Calculations with vdW-DF, carried out in SIESTA for one candidate after another, are used to find which of 12 crystals that contain tin has a band gap of 0.40 eV within 0.09 eV. Relaxation of the crystal structures had been carried out with PBEsol before the present calculations. Each candidate's mean atomic mass is known beforehand and appears in the table below.

```
candidate   structure  mean atomic mass (u)
AuSn        NiAs type                   158
Zr3Sn           Pm-3n                    98
HfSnS4           Imma                    71
Si3GeSn2N8         Pm                    36
La2ZnCu2Sn         Pc                    98
BaAl2SnO6         R32                    41
MgZnSn2O6          Pm                    42
SiGeSn2N4          Cm                    49
GeSn3Te4          R3m                   117
La2ZnPd2Sn         Pc                   112
MgGe2SnN4          Cm                    43
Si3SnO8          P2/m                    28
```

Within crystals that contain tin, earlier results show the band gap mostly falling as the mean atomic mass rises, so that a higher mean atomic mass points to a smaller band gap. This guides the selection.

Calculated first, Si3SnO8 has a band gap of 3.01 eV. This is too high, so a crystal with a higher mean atomic mass comes next: GeSn3Te4, with 117 u. It gives 0.20 eV. According to a straight line through the two most recent results, the target corresponds to a mean atomic mass of about 111 u. Of the crystals not yet calculated, La2ZnPd2Sn, with 112 u, lies nearest, and it gives 0.00 eV. The step to La2ZnPd2Sn did not bring the value closer to the target, despite the rule of thumb. Evidently the mean atomic mass is not the only factor, and the search proceeds. Being too low, the value points to a lower mean atomic mass. Accordingly, Zr3Sn (98 u) is calculated next, giving 0.00 eV. Below the target as it is, this result calls for a crystal with a lower mean atomic mass. The choice falls on HfSnS4, with 71 u, which gives 0.40 eV. That matches the target of 0.40 eV within the tolerance, so this is the crystal that was looked for.